Searching crystals of four elements for a target maximum atomic spin moment

Which of 10 crystals of four elements has a maximum atomic spin moment of 4.7 μB, within 0.1 μB? This is found by calculations with LDA in CP2K, one candidate at a time. For the structures, an earlier relaxation with PBEsol was used. Earlier work provides density of states near the Fermi level for each candidate, as listed in the following table.

```
candidate   structure  DOS within 0.2 eV of the Fermi level (states/eV per atom)
CaMnAsBr         Pmm2                                                      0.198
CrFeAsP          P3m1                                                      1.331
La2FeP2Se       P-6m2                                                      0.635
Ti3CrC2N2        Cmmm                                                      0.570
Mn2GaCo4Ge       R-3m                                                      0.432
TiIn2CoN4       P-6m2                                                      0.302
CrCoBi2O6        P4mm                                                      1.024
GaIn2FeTe6      P-6m2                                                      0.871
Co3Si2SeS         R3m                                                      0.661
AlFeCoNi         P4mm                                                      0.873
```

Earlier results for crystals of four elements show that those with a higher density of states near the Fermi level mostly have a smaller maximum atomic spin moment. This is used to guide the choice.

1. For AlFeCoNi, taken first, a maximum atomic spin moment of 2.9 μB is found.
2. This is too low. So a crystal with a lower density of states near the Fermi level is taken next: Ti3CrC2N2, with 0.570 states/eV per atom. It gives 0.0 μB.
3. The rule of thumb fails for Ti3CrC2N2. Its result lies further from the target. The density of states near the Fermi level alone is not enough. The search proceeds. Since the value is too low, the next candidate should have a lower density of states near the Fermi level. CaMnAsBr (0.198 states/eV per atom) is chosen and gives 4.7 μB.

This crystal is accordingly the one looked for, and no further crystals are examined.